# Finding a crystal with a given minimum optical phonon frequency among crystals that contain gallium

The search covers 11 crystals that contain gallium, with the goal of a minimum optical phonon frequency of 67.5 cm⁻¹ within 3.0 cm⁻¹. One candidate at a time is calculated with r2SCAN, run in the unnamed plane-wave code.

The mean nearest-neighbour distance of each candidate is already known from earlier calculations and is listed in the table below.

| candidate | mean nearest-neighbour distance (Å) |
|---|---|
| Ga6SbP5 (P3m1) | 2.385 |
| GaAg (WC type) | 2.795 |
| AlGa3P4 (R3m) | 2.362 |
| Ga3InSb4 (P3m1) | 2.682 |
| YAlGa4N6 (Cm) | 1.939 |
| InGaZnO4 (Imma) | 2.019 |
| Ga2Te3 (Imm2) | 2.599 |
| AlGa2In2As5 (I-4m2) | 2.502 |
| Ga3AsN2 (Cmc2_1) | 2.050 |
| LiGaSiSe4 (I-4) | 2.343 |
| GaInB2N4 (P3m1) | 1.678 |

Earlier results for crystals that contain gallium show that those with a larger mean nearest-neighbour distance mostly have a lower minimum optical phonon frequency. This trend guides the choice of the next candidate.

The first candidate is AlGa2In2As5, and its minimum optical phonon frequency comes out as 49.5 cm⁻¹.

Since the last result is too low, LiGaSiSe4 is chosen next for its smaller mean nearest-neighbour distance of 2.343 Å. The calculation gives 69.9 cm⁻¹.

This is the crystal the search was looking for, so no further candidates need to be checked.